Calculations with PBEsol in GPAW 26.7.0 locate the biaxial strain in the (010) plane that brings the density of WMoSi4 (Cmme) to 8.300 g/cm³, within 0.030 g/cm³. The computed data cover only the settings -2, -1, 0, +1 and +2 %.

At +1 % the result is 7.988 g/cm³. It is known that stretching a crystal usually lowers its density. As the value obtained so far is too low, −1 % is chosen next and yields 8.252 g/cm³. The last step went the right way but not far enough, so −2 % is next, giving 8.385 g/cm³. The search finds no suitable setting. Results for −2 % and −1 %, which are neighbours, bracket 8.300 g/cm³ without either falling within the tolerance. Interpolating linearly between them gives about −1.4 %, while the closest actual setting is −1 %, at 8.252 g/cm³.

A complete list of the runs, in the order made, follows.

```json
[
  {"strain (%)": 1, "density (g/cm³)": 7.988},
  {"strain (%)": -1, "density (g/cm³)": 8.252},
  {"strain (%)": -2, "density (g/cm³)": 8.385}
]
```